We search 13 crystals that contain indium for a mean nearest-neighbour distance of 2.6893 Å within 0.0200 Å, calculating each candidate separately with optB86b-vdW in VASP.

The table below lists the mean atomic mass of each candidate, which is already known.

\begin{tabular}{lr}
\hline
candidate & mean atomic mass (u) \\
\hline
InN (zinc blende) & 64 \\
Ga2In4Sb5P (P3m1) & 103 \\
In3TlS4 (I-42m) & 85 \\
InP (zinc blende) & 73 \\
Sc3In2N5 (I4/mmm) & 43 \\
InAlN2 (P3m1) & 42 \\
In2Ni3Pd (P-6m2) & 85 \\
GaInTeSe (P-3m1) & 98 \\
InSe (P6\_3/mmc) & 97 \\
InNi4Ge3 (Im-3m) & 71 \\
InAg3 (P-3m1) & 110 \\
GaIn2AsP2 (P3m1) & 73 \\
InCu2 (P6\_3/mmc) & 81 \\
\hline
\end{tabular}

In earlier results, crystals that contain indium whose mean atomic mass is higher mostly show a mean nearest-neighbour distance that is larger. The choice of candidates relies on this. For In2Ni3Pd, the first candidate, the calculation yields 2.5527 Å. Too low, so we choose InSe, whose mean atomic mass is higher at 97 u. Its result is 2.6687 Å. A linear estimate from the last two results places the target near a mean atomic mass of 99 u. The closest remaining candidate is GaInTeSe, at 98 u, which yields 2.6461 Å. Against the rule of thumb, GaInTeSe lands further from the target. The mean atomic mass alone does not decide the outcome. To raise the value, the next candidate is Ga2In4Sb5P, with a higher mean atomic mass of 103 u. It gives 2.6856 Å. This crystal meets the target, and the search ends.